**How the pressure must be set to reach the wanted density in LaInPdO4 (I4mm)**

We seek the pressure at which LaInPdO4 (I4mm) has a density of 8.0 g/cm³ (tolerance 0.1 g/cm³). The density is calculated with MACE-MPA-0, using MACE 0.3.16. Restrict the search to 0, 4, 8 and 16 GPa, since these are the only settings at which runs can be carried out.

At 0 GPa the result is 7.3 g/cm³. At present the value is too low. It is known that pressure raises the density, so the search moves to 4 GPa. This gives 7.5 g/cm³. A linear estimate from the last two runs puts the target near 14.0 GPa. We take the closest setting, 16 GPa, and obtain 8.1 g/cm³. That is close enough to the target, so we stop here.

All the runs mentioned so far are given in the table below, in the order of calculation.

```
pressure (GPa)  density (g/cm³)
0                           7.3
4                           7.5
16                          8.1
```